# Screening of crystals that contain lead for a target elastic constant C44

The question addressed was which of 11 crystals that contain lead attains an elastic constant C44 of 10 GPa, within 2 GPa. The elastic constant C44 was calculated successively for single candidates, using SevenNet-l3i5+D3(BJ) with SevenNet. For each candidate, the formation energy was determined in earlier calculations. These values are listed in the following table.

\begin{tabular}{lrr}
\hline
candidate & structure & formation energy (eV/atom) \\
\hline
ZnPb2I6 & P3m1 & -0.8418 \\
HgPb2I6 & P3m1 & -0.7937 \\
TiZn2PbO6 & R3 & -1.7314 \\
CdPb2I6 & P3m1 & -0.8946 \\
TaAlPb2O6 & P4/mmm & -2.2685 \\
ZrPbBr6 & P312 & -1.4270 \\
ZrHfPb2O6 & R3m & -2.5590 \\
Ba2SnPbF8 & P4mm & -3.1724 \\
MgSn2PbO4 & I4mm & -1.5255 \\
CaPb2I6 & P3m1 & -1.2631 \\
HfTiPb2O6 & Fm-3m & -2.4817 \\
\hline
\end{tabular}

Since, for crystals that contain lead, a higher formation energy has mostly been accompanied by a lower elastic constant C44 in earlier results, candidates are chosen with this in view.

The calculations began with HgPb2I6, whose elastic constant C44 came out as 4 GPa.

The value falls short of the target. Accordingly, CdPb2I6, whose formation energy is lower at −0.8946 eV/atom, was calculated next and yielded 4 GPa.

Since the last result was too low, a candidate with a lower formation energy was taken. For ZrPbBr6 (−1.4270 eV/atom), 3 GPa was obtained.

For ZrPbBr6, the deviation from the target increased, in contradiction to the rule of thumb. Factors other than the formation energy must contribute, and further candidates were considered. A result below the target was obtained, so MgSn2PbO4 was selected, having a lower formation energy of −1.5255 eV/atom. The calculation gave 10 GPa.

This crystal meets the tolerance and is recorded as the result of the search, which required four runs.